Which biaxial strain in the (001) plane gives Si5GeN8 (Pm) the right minimum direct gap

At which biaxial strain in the (001) plane does Si5GeN8 (Pm) reach a minimum direct gap of 4.46 eV, within 0.01 eV? We answer that by running revPBE calculations in SIESTA. For the structures, we started from ones relaxed with PBEsol. The runs are limited to -3, -1.5, 0, +1.5 and +3 %, with nothing in between.

We start at 0 % and get 4.28 eV. We're under the target. To see which way things go, we try +1.5 %, and that gives 4.07 eV. A straight line through the last two runs hits the target at about -1.3 %. The nearest setting we can use is -1.5 %, which gives 4.46 eV. This result meets the target within the tolerance, and with three runs made, we're finished.